# SiGe2Sn (P-4m2): determination of the strain along [001] under uniaxial stress required for a specified density

The aim is to establish, by WC calculations in GPAW, the strain along [001] under uniaxial stress at which the density of SiGe2Sn (P-4m2) equals 4.886 g/cm³ to within 0.006 g/cm³. Runs are limited to 0, +1.2, +2.4 and +3.6 %, and no intermediate settings are available.

The first run, at 0 %, gives 4.901 g/cm³. Because stretching a crystal usually lowers its density, a value that is too high points towards +1.2 %. That setting is run next and yields 4.873 g/cm³. No setting meets the tolerance. The target of 4.886 g/cm³ lies between the results for 0 % and +1.2 %, which are neighbouring settings, but neither is close enough. The nearer is +1.2 %, at 4.873 g/cm³. A straight line between the two results reaches the target at about +0.6 %.